Which of 11 crystals of space group C2/c has a minimum direct gap of 1.74 eV, within 0.10 eV? We calculate the minimum direct gap one candidate at a time with r2SCAN in GPAW.

The mean atomic mass is known beforehand for every candidate, as the table shows.

\begin{tabular}{lr}
\hline
candidate & mean atomic mass (u) \\
\hline
BiO2 & 80 \\
YTaS4 & 66 \\
SrC2 & 37 \\
MgC2 & 16 \\
Pb3TeSe2 & 151 \\
LaNbO4 & 49 \\
SrTe2C2N2 & 56 \\
CaC2 & 21 \\
NaSbS2 & 52 \\
Ag3AsS3 & 71 \\
MgSiO3 & 20 \\
\hline
\end{tabular}

Among crystals of space group C2/c, a higher mean atomic mass mostly goes with a smaller minimum direct gap, according to earlier results. This guides our choice of candidates.

MgSiO3 comes first. Its minimum direct gap is 5.73 eV. Since the value is too high, we choose BiO2, with a higher mean atomic mass of 80 u, and obtain 1.73 eV. The answer is BiO2: its value of 1.73 eV meets the target of 1.74 eV after two runs.